# Tuning the in-plane stress of K2SiF6 (Fm-3m) through the biaxial strain in the (111) plane

The question was at which biaxial strain in the (111) plane the in-plane stress of K2SiF6 (Fm-3m) reached −0.56 GPa, within 0.06 GPa. We answered it with LDA calculations in VASP. The available settings were -1, -0.5, +0.5 and +1 %. No others could be used.

At +0.5 %, the first run gave 0.27 GPa. So far the result was too high. It is known that more stretching needs more tensile stress. That pointed to −0.5 % as the next setting. The run gave −0.28 GPa. A linear estimate put the target at about −1.01 %. The next run used −1 %, the nearest setting. Result: −0.59 GPa. That fell within the tolerance. No further run was needed.